# AlIr (CsCl type): finding the thickness of a film with (110) faces for a given surface energy

For AlIr (CsCl type), which thickness of a film with (110) faces gives a surface energy of 2.13 J/m², within 0.01 J/m²? Each run is a MACE-MPA-0 calculation in MACE. Only the following settings are available: 4.2, 6.3, 8.4 and 10.5 Å.

The first run is at 6.3 Å. It gives 2.00 J/m². Too low. A single run cannot tell which way to go. The next run is at 8.4 Å: 1.90 J/m².

The step went the wrong way. At 4.2 Å, on the opposite side, the value is 2.13 J/m². The target was 2.13 J/m². This result is within the tolerance, so the search ends.